# Which biaxial strain in the (001) plane gives InAg5SnSb (Pmm2) the wanted in-plane stress

Runs with PBEsol in Quantum ESPRESSO determine at which biaxial strain in the (001) plane the in-plane stress of InAg5SnSb (Pmm2) equals 1.2 GPa, within 0.2 GPa. Only the settings -3, -1.5, +1.5 and +3 % are available for runs.

We start at +3 % and obtain 2.4 GPa. The current result is too high, and more stretching needs more tensile stress. The next run therefore uses -1.5 % and yields -0.9 GPa.

A straight line through the last two runs reaches the target at about +1.4 %. The nearest available setting is +1.5 %, which gives 1.2 GPa. This value falls within the tolerance, and the search concludes.